## Share of Li replaced by Na as a control on the formation energy of Li3TlTe3 (Pm-3m)

Using PBE in the unnamed code, the share of Li replaced by Na is varied until the formation energy of Li3TlTe3 (Pm-3m) lies within 0.002 eV/atom of −0.510 eV/atom. The available settings were limited to 0, 33.3, 66.7 and 100 %.

The first run, at 0 %, gives −0.496 eV/atom.
With the first setting already at the limit of the range and its result too high, every remaining candidate lies on one side. Next in line is 66.7 %, with a result of −0.503 eV/atom.
The direction was right, the distance not. At 100 %, further on, the result is −0.515 eV/atom.
The search ends without a match. Settings 66.7 % and 100 % are neighbours and their results bracket −0.510 eV/atom, yet both fall outside the tolerance. Of the two, 100 % comes closest at −0.515 eV/atom. Linear interpolation puts the target at about 86 %.